# Locating a crystal with a specified mean nearest-neighbour distance among crystals that contain silver

Among 8 crystals that contain silver, a crystal with a mean nearest-neighbour distance of 2.599 Å, within 0.030 Å, was sought. Candidates were calculated one after another with LDA in SIESTA.

The mean atomic mass of each candidate was already known and is listed in the following table.

| candidate | structure | mean atomic mass (u) |
|---|---|---|
| Al2CuAgS4 | I-4 | 44.2 |
| AgBr | zinc blende | 93.9 |
| AgH | wurtzite | 54.4 |
| Ga2CuAgO4 | P-6m2 | 46.9 |
| Li4AgAuSb2 | P-4m2 | 72.0 |
| NaAg2BiTe4 | I-42m | 119.8 |
| In2Ag7Au5Sn2 | I-42m | 137.9 |
| AgAuHgSiTe4 | I-4 | 130.5 |

Among crystals that contain silver, earlier results had shown that a higher mean atomic mass was mostly accompanied by a larger mean nearest-neighbour distance. I used this to choose the next candidate.

The search began with Ga2CuAgO4, which gave 1.934 Å.

Since the result was too low, the next candidate was chosen with a higher mean atomic mass. This was AgBr (93.9 u), which gave 2.627 Å.

This was the crystal that had been sought, and the search ended there.